Using PBEsol in VASP 6.6.1, I searched for the biaxial strain in the (100) plane that gives ZnAgPt2 (Pmmm) an in-plane stress of -2.92 GPa, within 0.60 GPa. Runs were possible only at -2, -1, +1 and +2 %, so the answer is limited to these settings.

The first run, at +1 %, gives 2.80 GPa. The value so far is too high. Since more stretching needs more tensile stress, I moved to -2 %, which gave -5.83 GPa. A straight line through the last two runs reaches the target at about -1.0 %. The nearest available setting is -1 %, which gives -2.92 GPa. That is close enough to the target of -2.92 GPa, and the search ends here.

The table below lists all runs described above, in the order I made them.

```
strain (%)  in-plane stress (GPa)
1                            2.80
-2                          -5.83
-1                          -2.92
```